The goal is a mean nearest-neighbour distance of 2.4421 Å for GaMo4Se8 (F-43m), with a tolerance of 0.0010 Å. We vary the biaxial strain in the (110) plane and calculate each case with PBEsol in the unnamed plane-wave code. Only a fixed set of settings can be run: -2.4, -1.2, 0, +1.2 and +2.4 %.

A first calculation at 0 % gives 2.4383 Å. Here the result is too low. Since stretching a crystal usually moves its atoms apart, we can tell where to look rather than guess. The next run uses +2.4 %, and it yields 2.4484 Å. The last two runs define a straight line. It meets the target at about +0.9 %, so we take the nearest setting, +1.2 %. The result is 2.4417 Å. We are now within the tolerance, and the search is complete.